## A target defect formation energy among yttrium vacancies

This section describes a search over 11 yttrium vacancies. The target is a defect formation energy of 6.93 eV, with a tolerance of 0.40 eV, and each defect formation energy is computed with MACE-MPA-0 in MACE 0.3.16, one candidate at a time. For each candidate, the outward shift of the neighbours from earlier calculations is listed here.

```
candidate	crystal structure	defect	mean outward shift of neighbours (Å)
YSc	WC type	Y vacancy, −2.4% biaxial strain in the (0001) plane, cell of 35 atoms	-0.019
YSc4N5	I4/m	Y vacancy, cell of 39 atoms	0.099
LaYAl2O6	R32	Y vacancy, cell of 39 atoms	0.295
YPdSb	half-Heusler	Y vacancy, cell of 23 atoms	-0.063
Y3Sc2AlN6	P2/m	Y vacancy (site 1 of 2), cell of 23 atoms	0.142
Y2Se3	–	Y vacancy, sheet, cell of 34 atoms	-0.011
YScO3	C2/m	Y vacancy, cell of 29 atoms	0.155
YPt2	cubic Laves	Y vacancy, cell of 23 atoms	-0.088
YIr2	cubic Laves	Y vacancy, cell of 23 atoms	-0.054
YRh3C	Pm-3m	Y vacancy, cell of 39 atoms	-0.021
Y3ZnTlP4	P-43m	Y vacancy, cell of 35 atoms	0.227
```

Earlier results suggest a useful rule for yttrium vacancies: those with a larger outward shift of the neighbours mostly have a higher defect formation energy. The search followed this rule.

Our first candidate, the Y vacancy in YScO3, gives a defect formation energy of 11.83 eV. Too high, so we move to a smaller outward shift of the neighbours. The candidate the Y vacancy in YRh3C has -0.021 Å and gives 4.67 eV. Too low, so we move to a larger outward shift of the neighbours. The candidate the Y vacancy in YSc4N5 has 0.099 Å and gives 7.27 eV. This is within the tolerance of the target value, so this crystal is the one we wanted and no further candidates need to be checked.